**Selecting one of the gallium vacancies in crystals that contain sulfur by its defect formation energy**

Calculations with PET-OMat-S in UPET were made one candidate at a time to find which of 11 gallium vacancies in crystals that contain sulfur had a defect formation energy of 3.79 eV, with a tolerance of 0.09 eV.

The maximum shift of a host atom of each candidate was known from earlier calculations and is listed in the following table.

| candidate | crystal structure | defect | max. shift of a host atom (Å) |
|---|---|---|---|
| GaS | – | Ga vacancy, sheet, cell of 35 atoms | 1.235 |
| Ga2CS | R3m | Ga vacancy (4-fold site), cell of 27 atoms | 0.382 |
| ZnGaPS | R3m | Ga vacancy, cell of 27 atoms | 0.117 |
| Ga2SeS | – | Ga vacancy (next to 1 Ga and 3 Se), sheet, cell of 35 atoms | 1.364 |
| Ga2CdS4 | I-4 | Ga vacancy (site 2 of 2), cell of 34 atoms | 0.099 |
| Ga2S3 | Cc | Ga vacancy (site 1 of 2), cell of 29 atoms | 1.311 |
| Ga2SeS2 | I4_1md | Ga vacancy, cell of 39 atoms | 1.061 |
| Ga2TeS2 | I4_1md | Ga vacancy, cell of 29 atoms | 1.108 |
| LiGa2CuS4 | I-42m | Ga vacancy, cell of 31 atoms | 0.125 |
| MnGa2S4 | I-4 | Ga vacancy (site 1 of 2), cell of 34 atoms | 0.145 |
| Ga4In2SeS5 | – | Ga vacancy (site 3 of 4), sheet, cell of 35 atoms | 1.188 |

Among gallium vacancies in crystals that contain sulfur, a larger maximum shift of a host atom had mostly gone with a lower defect formation energy in earlier results. The choice of candidates followed this trend. For the Ga vacancy in Ga2S3, the first candidate, the defect formation energy was 3.60 eV. The value lay below the target. The next candidate therefore had a smaller maximum shift of a host atom: the Ga vacancy in GaS, with 1.235 Å, which gave 1.04 eV. Against expectation, the result for the Ga vacancy in GaS lay further from the target, showing that the maximum shift of a host atom was not all that counted. Further candidates followed. As the value was below the target, the Ga vacancy in Ga2CdS4 was calculated next, having a smaller maximum shift of a host atom, 0.099 Å. It gave 5.46 eV. By a linear estimate through the last two results, the target lay at a maximum shift of a host atom of about 0.528 Å. Of those not yet calculated, the Ga vacancy in Ga2CS, at 0.382 Å, came closest. It gave 3.02 eV. A straight line through the last two results put the target at a maximum shift of a host atom of about 0.293 Å. Of the candidates left, the Ga vacancy in MnGa2S4 came nearest, at 0.145 Å, and it gave 3.83 eV. This crystal matched the target, and the search was complete after five runs.